To find the pressure for which the density of MgZn2SeS2 (P3m1) is 3.737 g/cm³ (within 0.010 g/cm³), I ran a series of PBE calculations in GPAW. Only 0, 1, 2, 3 and 4 GPa can be used as settings.

I started at 4 GPa, which gives 3.932 g/cm³. At this point the result was too high. It is known that pressure raises the density, so the next run used 2 GPa and gave 3.825 g/cm³.

A linear estimate from the last two points gives about 0.4 GPa, so I chose the nearest available setting, 0 GPa. This yields 3.708 g/cm³. Because the results at 0 GPa and 2 GPa lie on either side of the target, I tried 1 GPa next. This gives 3.768 g/cm³. Between the neighbouring settings 0 GPa and 1 GPa the result crosses the target of 3.737 g/cm³, but neither run falls within the tolerance. Of the two, 0 GPa is closer, at 3.708 g/cm³. Interpolating linearly, I estimate that the target would be reached at about 0.5 GPa.